Reaching a target band gap in Al5In2As6P (Cm) by varying the shear strain between [100] and [010]

We want the shear strain between [100] and [010] at which Al5In2As6P (Cm) has a band gap of 1.605 eV. A deviation of up to 0.010 eV is acceptable. The calculations use r2SCAN in GPAW. Only the settings 0, +1.8, +3.6 and +5.4 % are open to us.

First run: at 0 %, the result is 1.646 eV.

The search starts at the edge of the range of settings. That first value is already too high. So every remaining candidate lies on one side. Next comes +1.8 %. The result is 1.611 eV. The result is close enough to 1.605 eV. The search is complete after two runs.